The task is to find the pressure at which Rb2S (antifluorite) has a density of 3.19 g/cm³, to within 0.04 g/cm³, using calculations with AM05 in ABINIT 10.8.3. Only 0, 1.5, 3 and 6 GPa are available as settings for the runs, and any answer must be chosen from among them.

Our first run is at 0 GPa, and it comes out at 2.84 g/cm³. Our current result is too low, and we know that pressure raises the density. This tells us which side of the range to search, and the next run, with 1.5 GPa, gives 3.08 g/cm³. Since the last step helped but fell short, we take a further step to 3 GPa. The result is 3.28 g/cm³. Since 1.5 GPa and 3 GPa are neighbouring settings and neither of their results comes within the tolerance of the target, there is nothing left to try, even though the target of 3.19 g/cm³ lies between them. We therefore record 3 GPa, with 3.28 g/cm³, as the closest setting, and note that linear interpolation puts the target at about 2.3 GPa.